Searching crystals of space group R32 that contain oxygen for a target formation energy

Among 13 crystals of space group R32 that contain oxygen, the aim is to find a crystal with a formation energy of −2.548 eV/atom, within 0.030 eV/atom. The calculations use PBE+U in VASP and treat one candidate at a time.

The following table lists the volume per atom of each candidate, taken from earlier calculations.

| candidate | volume per atom (Å³) |
|---|---|
| Ca7NiPt2O12 | 12.79 |
| Ca7VCo2O12 | 11.92 |
| BaCr2Fe2O7 | 19.86 |
| Ca6Mn3FeO12 | 12.05 |
| Sr6Mn2Rh3O15 | 13.72 |
| SrMn2Sb2O7 | 18.25 |
| Ca6CrCo3O12 | 11.34 |
| HoFe3B4O12 | 10.21 |
| Fe3SbO4F3 | 21.61 |
| DyFe3B4O12 | 10.23 |
| LuMn3B4O12 | 10.31 |
| Ba7FePt2O12 | 16.91 |
| Sr6Co2Rh3O15 | 13.53 |

Among crystals of space group R32 that contain oxygen, a larger volume per atom has mostly gone with a higher formation energy in earlier results, and the search uses this as a guide.

For the first candidate, Fe3SbO4F3, the calculated formation energy is −1.941 eV/atom. With the value too high, a candidate with a smaller volume per atom follows. Sr6Co2Rh3O15, whose volume per atom is 13.53 Å³, gives −2.205 eV/atom. This is above the target, and HoFe3B4O12 is chosen next for its smaller volume per atom of 10.21 Å³. It yields −2.587 eV/atom. A straight line through the last two results puts the target at a volume per atom of about 10.55 Å³. Of the candidates left, LuMn3B4O12 comes nearest (10.31 Å³), and it gives −2.651 eV/atom. With LuMn3B4O12, the result moved in the wrong direction, so the volume per atom does not fully determine the outcome. The search continues from here. With the value too low, a candidate with a larger volume per atom follows. Ca7VCo2O12, whose volume per atom is 11.92 Å³, gives −2.766 eV/atom. For Ca7VCo2O12, the value moved away from the target. The volume per atom is evidently not the only factor, and the search continues. With the value too low, a candidate with a larger volume per atom follows. Ca7NiPt2O12, whose volume per atom is 12.79 Å³, gives −2.535 eV/atom. This is the crystal sought, since its result meets the target of −2.548 eV/atom.